## Effect of biaxial strain in the (111) plane on the mean nearest-neighbour distance of ZnS (zinc blende)

The question is which biaxial strain in the (111) plane brings the mean nearest-neighbour distance of ZnS (zinc blende) to 2.317 Å, within 0.001 Å. It is answered with WC in SIESTA. Values are available at -2, -1, 0, +1 and +2 %. Other settings have no entries.

First run: at 0 %, 2.340 Å.
The last value was too high. It is known that stretching a crystal usually moves its atoms apart. The next run therefore uses −1 %, and the result is 2.328 Å.
A straight line through the last two runs reaches the target at about −1.9 %. The nearest available setting is −2 %. It gives 2.317 Å.
This is close enough to 2.317 Å. The search is complete.